### Biaxial strain in the (10-10) plane and the mean nearest-neighbour distance of TaNb3Ni8 (P3m1)

Calculations with PBEsol in VASP 6.6.1 were used to find at which biaxial strain in the (10-10) plane the mean nearest-neighbour distance of TaNb3Ni8 (P3m1) came to 2.4727 Å, within 0.0004 Å. The settings open to the runs were limited to -0.5, 0, +0.5 and +1 %.

The first calculation was done at 0 % and gave 2.4707 Å. At this point the result was too low. It is known that stretching a crystal usually moves its atoms apart, so the search moved to +1 %. This gave 2.4728 Å. This met the target within the tolerance. In all, two runs were made.